For GaAs (zinc blende), the share of As replaced by P yielding a lattice parameter a of 5.6711 Å to within 0.0050 Å is sought. GFN1-xTB calculations with tblite are used for this purpose. Only the settings 0, 25, 50 and 75 % were accessible to the calculations.

A value of 5.7021 Å results from the initial calculation at 50 %. This exceeds the target, and with only one run available the direction of change is unknown. A run at 0 % gives 5.7771 Å. From a straight line through the two most recent results, the target is expected at about 71 %. At 75 %, the nearest available setting, 5.6731 Å is obtained. The tolerance is therefore satisfied, and the search was completed after three runs.